# Li2Se (antifluorite): adjusting pressure to reach a chosen density

Task for Li2Se (antifluorite): tune the pressure until the density hits 3.368 g/cm³, within 0.030 g/cm³. All runs use r2SCAN+SOC in VASP 6.6.1. We can run the calculations only at 0, 2, 4, 6 and 8 GPa.

The run at 0 GPa gives 2.871 g/cm³. So far the value is too low, and pressure raises the density. This points to 4 GPa as the next setting. It gives 3.153 g/cm³. The trend is right but the step too small. We push on to 8 GPa and obtain 3.380 g/cm³. This is within the tolerance, so the search stops here.